# A target maximum zone-centre phonon frequency without LO shift among crystals that contain cadmium

The search covers 11 crystals that contain cadmium and looks for a maximum zone-centre phonon frequency without LO shift of 410.0 cm⁻¹, allowing 20.0 cm⁻¹. Candidates are calculated singly with SevenNet-0, using SevenNet. The table below lists the bulk modulus of each candidate, as known from earlier calculations.

| candidate | structure | bulk modulus (GPa) |
|---|---|---|
| CdAg2GeSe2S2 | Fmm2 | 46 |
| V3CdN | Pm-3m | 211 |
| Mg6CdSn | P4/mmm | 39 |
| Al4Cd | R-3m | 62 |
| Cd2Pd | I4/mcm | 63 |
| Sc2CdO4 | spinel | 134 |
| Mg3Zn4CdO8 | Pm | 120 |
| Ca2ZnCdO4 | P4/mmm | 115 |
| Cd2Fe6CN | P4/mmm | 185 |
| ZnCdSnO4 | Pmma | 132 |
| Mg5Cd2O7 | I4/mmm | 154 |

The choice is guided by earlier results for crystals that contain cadmium, where the maximum zone-centre phonon frequency without LO shift is mostly higher when the bulk modulus is higher.

The first candidate is Mg5Cd2O7, whose maximum zone-centre phonon frequency without LO shift comes out as 574.3 cm⁻¹.

With the last result too high, Ca2ZnCdO4 is chosen next for its lower bulk modulus of 115 GPa. Its calculation gives 418.8 cm⁻¹.

With this value the crystal meets the requirement, and no further candidates need to be calculated.